Searching crystals of space group Cmcm that contain oxygen for a wanted mean nearest-neighbour distance

Which of 12 crystals of space group Cmcm that contain oxygen has a mean nearest-neighbour distance of 1.867 Å, within 0.020 Å? The mean nearest-neighbour distance was calculated with PBEsol in GPAW, one candidate at a time.

The table below gives the mean atomic mass of each candidate, which is known beforehand.

| candidate | mean atomic mass (u) |
|---|---|
| MgTeO4 | 35.98 |
| Rb2PbO3 | 71.02 |
| K2PbO3 | 55.57 |
| MgGeO3 | 28.99 |
| RbAuO2 | 78.61 |
| SrHfO3 | 62.82 |
| NbCuO3 | 40.89 |
| BaZnSO | 62.69 |
| Cs2PbO3 | 86.84 |
| PbZrO3 | 69.28 |
| CaSO4 | 22.69 |
| CsCuO | 70.82 |

Earlier data on crystals of space group Cmcm that contain oxygen point the way here. Those with a higher mean atomic mass mostly show a larger mean nearest-neighbour distance.

1. The first candidate is RbAuO2, whose mean nearest-neighbour distance comes out at 2.216 Å.
2. Since the value is too high, the next candidate should have a lower mean atomic mass. That is K2PbO3, at 55.57 u, and it yields 2.253 Å.
3. With K2PbO3 the value went the wrong way, contrary to the rule of thumb. Clearly the mean atomic mass does not decide everything, and the search goes on. Since the value is too high, the next candidate should have a lower mean atomic mass. That is CaSO4, at 22.69 u, and it yields 1.632 Å.
4. A straight-line estimate through the last two results lands at a mean atomic mass of about 35.13 u. Since MgTeO4, at 35.98 u, is closest among the rest, it was run next and gave 1.855 Å.

That settles it. This crystal is the one looked for, after four runs in total.